Target: a density of 5.835 g/cm³ for NaTaSO2 (P4/mmm), with a tolerance of 0.020 g/cm³. The setting to vary is the biaxial strain in the (110) plane, and the calculations use LDA in Quantum ESPRESSO. Only the settings -2, -1, 0, +1 and +2 % are available, so the search is limited to these values.

We start at 0 % and get 5.989 g/cm³.
Our value is too high, and stretching a crystal usually lowers its density. The search therefore moves to +2 %, where we get 5.831 g/cm³.
That result is close enough to the target of 5.835 g/cm³, and we stop after two runs.